We run VASP with mBEEF at several values of the biaxial strain in the (110) plane until the density of CdSe (zinc blende) lies within 0.01 g/cm³ of 5.37 g/cm³. We restrict the calculations to the settings 0, +0.8, +1.6 and +2.4 %, since the setup admits no others.

At +2.4 %, the first calculation yields 5.28 g/cm³. So far the value is too low. We know that stretching a crystal usually lowers its density. The next run therefore uses +0.8 % and returns 5.37 g/cm³. This is close enough to the target of 5.37 g/cm³, and the protocol ends after two runs.